## The pressure at which HfTaC2 (P4/mmm) attains a prescribed change in volume per atom

For HfTaC2 (P4/mmm), the pressure is to be found at which the change in volume per atom equals -3.0 % within 0.2 %. To this end, a series of calculations is performed in VASP with r2SCAN. Runs were possible at 5, 10, 15 and 20 GPa only, and the discussion below is confined to these settings.

A first run is made at 5 GPa, yielding -1.6 %. An extreme setting was chosen for the first run, and the result exceeds the target. Consequently the search is confined to one side of the range. The next run, at 10 GPa, returns -3.1 %. The result agrees with the target of -3.0 % to within the tolerance, so no further runs are required.